For Ba2AgIO6 (Fm-3m), the pressure is sought at which the volume per atom equals 14.9 Å³ within 0.1 Å³. The search uses PBEsol as implemented in VASP. The available runs are restricted to 0, 3, 6, 9 and 12 GPa.

Starting at 3 GPa yields 14.5 Å³. It is known that pressure lowers the volume per atom. With the present value too low, the search therefore moves to 0 GPa, which returns 14.9 Å³. That lies within tolerance of the target of 14.9 Å³, and the search stops after two runs.